**Crystals that contain tungsten: screening for a given density**

The question is which of 13 crystals that contain tungsten has a density of 14.95 g/cm³, within 0.30 g/cm³. I calculated candidates one at a time using OFR2 in VASP.

The candidates, with their known mean atomic mass:

```
candidate  structure  mean atomic mass (u)
Ta2WMo       Heusler                   160
BaW2Se6         C2/m                   109
WMo           P4/nmm                   140
WMoSi2Ge2       Amm2                    80
WMo           P4/mmm                   140
Ta2IrW       Heusler                   184
WN           WC type                    99
WMoN2           Pmm2                    77
Ti2W            Cmcm                    93
HfWSi           Ima2                   130
WAs2            Pa-3                   111
TaWSi2Ge2       Amm2                    94
MgWN2       P6_3/mmc                    59
```

For crystals that contain tungsten, earlier results point to a pattern: a higher mean atomic mass usually comes with a higher density. That is what I went by here.

The first candidate is WMoSi2Ge2, and its density comes out as 9.42 g/cm³. Since the result is below the target, I picked WMo (P4/nmm), with a higher mean atomic mass of 140 u. Its result is 14.89 g/cm³. This crystal is the match, and the search is finished after two runs.